Finding the shear strain between [11-20] and [1-100] at which NiO (R-3m) reaches a set mean nearest-neighbour distance

For NiO (R-3m), the mean nearest-neighbour distance depends on the shear strain between [11-20] and [1-100]. Runs with PBE in Quantum ESPRESSO find the shear strain between [11-20] and [1-100] that gives 2.10 Å, within 0.01 Å. Runs are possible only at 0, +1.8, +3.6 and +5.4 %.

First run at +3.6 %. Result: 2.07 Å.

The value so far is too low. A second run follows at 0 %, to see which way to go. Result: 2.10 Å.

This is within the tolerance. The search ends.